**Finding the pressure that sets the lattice parameter c of CaHfFe2O6 (R32)**

At which pressure does the lattice parameter c of CaHfFe2O6 (R32) reach 12.345 Å, within 0.030 Å? We answer this with PBEsol calculations in VASP. The available settings are 0, 1.5, 3 and 6 GPa. No other settings can be run.

We start at 0 GPa. The result is 12.411 Å.

The current value is too high, and pressure usually shortens the lattice parameters. We therefore try 1.5 GPa and get 12.348 Å. The result meets the tolerance. We stop here.